### Value of biaxial strain in the (001) plane giving a required longitudinal speed of sound for Al2SbAs (P-4m2)

Sought: the biaxial strain in the (001) plane at which Al2SbAs (P-4m2) has a longitudinal speed of sound of 5.045 km/s, within 0.009 km/s. Calculated with PBEsol in Quantum ESPRESSO 7.5. The available settings are limited to -2, -1, 0, +1 and +2 %.

The search starts at 0 %, with a result of 5.147 km/s.

The result lies above the target, and a single run gives no direction. The run at −2 % gives 5.224 km/s.

A straight line through the last two runs reaches the target at about +2.6 %. The nearest available setting, +2 %, gives 5.050 km/s.

This is within the tolerance. The search is complete after three runs.